We sought which of 8 crystals that contain cadmium has a band gap of 1.22 eV, within 0.10 eV, calculating the band gap one candidate at a time with G0W0@LDA in ABINIT. The crystal structures used in these calculations had previously been relaxed at the PBE level. Each candidate's mean atomic mass, known in advance, is listed below.

| candidate | mean atomic mass (u) |
|---|---|
| KCdCl3 (cubic perovskite) | 51.6 |
| CdPbF4 (P4/mmm) | 65.9 |
| ZnCdSeS (P3m1) | 72.2 |
| LiCdF3 (cubic perovskite) | 35.3 |
| CdSe (zinc blende) | 95.7 |
| CsCdCl3 (cubic perovskite) | 70.3 |
| TlCdCl3 (cubic perovskite) | 84.6 |
| ZnCdTe2 (P3m1) | 108.2 |

Earlier results for crystals that contain cadmium show that those with a higher mean atomic mass mostly have a smaller band gap. This guides the choice among the candidates. Calculated first, CdPbF4 has a band gap of 5.22 eV. With the result above the target, we turned to ZnCdTe2, whose mean atomic mass of 108.2 u is higher, and found 1.19 eV. With this result, the search has found the crystal it was looking for, after two runs.